### Searching crystals that contain titanium for a chosen minimum direct gap

Among 12 crystals that contain titanium, which has a minimum direct gap of 2.041 eV? We accept a deviation of 0.100 eV. The minimum direct gap comes from PBEsol calculations in VASP, one candidate at a time.

From earlier calculations, the candidates have these mean nearest-neighbour distances:

| candidate | structure | mean nearest-neighbour distance (Å) |
|---|---|---|
| TiCO4 | F-43m | 1.45 |
| Mg2HfTiO6 | Fm-3m | 2.09 |
| KYTi2O6 | I-42m | 2.06 |
| TiGe | zinc blende | 2.49 |
| TiRhSb | half-Heusler | 2.63 |
| HfTiN2O | I4mm | 1.92 |
| Mg4ZrTiO8 | C2/m | 1.99 |
| Ba2TiPbO6 | Pmm2 | 2.14 |
| TiIrAs | half-Heusler | 2.54 |
| NaTi2BiO6 | R3 | 1.97 |
| Ti3GeO8 | P3 | 1.78 |
| Zr3Ti2O10 | C2/m | 2.04 |

For crystals that contain titanium, earlier results show that a larger mean nearest-neighbour distance mostly goes with a smaller minimum direct gap. This guides the choice.

The first candidate is NaTi2BiO6. Its minimum direct gap comes out as 2.741 eV. The result exceeds the target, so a larger mean nearest-neighbour distance is needed. Ba2TiPbO6 has 2.14 Å and gives 0.893 eV. The last two results, joined by a straight line, point to a mean nearest-neighbour distance of about 2.03 Å. Nearest among the remaining crystals is Zr3Ti2O10, with 2.04 Å. Its result is 2.499 eV. With a straight line through the last two results, we expect the target near a mean nearest-neighbour distance of 2.07 Å. We take KYTi2O6 (2.06 Å) and get 2.077 eV. That matches the target of 2.041 eV. The search ends here.